## Finding the pressure that gives AlP (zinc blende) a desired mean nearest-neighbour distance

Here the question is at which pressure the mean nearest-neighbour distance of AlP (zinc blende) comes to 2.3103 Å (within 0.0020 Å). Calculations with PBE+D3(BJ) in CP2K 2026.2 provide the answer. Runs are available at 0, 1.5, 3 and 6 GPa and at no other settings.

Our first calculation was done at 0 GPa. It yields 2.3587 Å. The value so far is too high. Since pressure usually brings the atoms closer together, the next run moved to 1.5 GPa, which gave 2.3457 Å. Following a straight line through the two most recent runs, we expect the target around 5.6 GPa. At 6 GPa, the nearest available setting, we obtain 2.3115 Å. The result falls within the tolerance, so this setting is the one we keep.